### Screening crystals of three elements by their minimum direct gap

Among 11 crystals of three elements, one is sought whose minimum direct gap is 0.788 eV within 0.050 eV. Calculations with PBE in GPAW are run on one candidate after another. All structures had been relaxed with rVV10 before these calculations.

The mean atomic mass of every candidate is already known and listed below.

```
candidate,structure,mean atomic mass (u)
GeSnSe2,Pmc2_1,87.32
WMo3Te8,Pmm2,124.37
W2SeS3,P3m1,90.47
Ga2Ge2O5,P-3m1,40.52
GeSb4Te7,P-3m1,121.07
GeSiC2,P-6m2,31.18
Mo2Te3Se,P3m1,108.95
W3MoSe8,P-6m2,106.60
Ge2Sb2Te5,P-3m1,114.09
WMoO6,Pmc2_1,46.97
GaSBr,Pmmn,60.56
```

For crystals of three elements, the mean atomic mass and the minimum direct gap have mostly moved in opposite directions in earlier results. So we pick candidates with that in mind. We start with GaSBr and get 1.473 eV. That is above the target. A crystal with a higher mean atomic mass should help, so W3MoSe8 (106.60 u) is next, giving 1.121 eV. That is too high, so next is a crystal with a higher mean atomic mass. This is WMo3Te8, at 124.37 u, and it gives 0.826 eV. This crystal meets the target, and we stop.